The question is at which pressure the Fermi velocity of NbMoN2 (P-6m2) reaches 4.98 ×10⁵ m/s, within 0.01 ×10⁵ m/s. We answer it with PBEsol calculations in the unnamed code. The settings we can actually compute are 0, 2.5, 5, 7.5 and 10 GPa, and no others.

The first calculation is at 10 GPa, and it gives 5.17 ×10⁵ m/s. The first run used an end of the available range and gave a value above the target. Only settings on one side remain, so 5 GPa is run next. It gives 5.08 ×10⁵ m/s. A linear estimate through the last two runs points to about -0.6 GPa. We run the nearest setting, 0 GPa, and obtain 4.98 ×10⁵ m/s. That is within the tolerance, so the search stops here.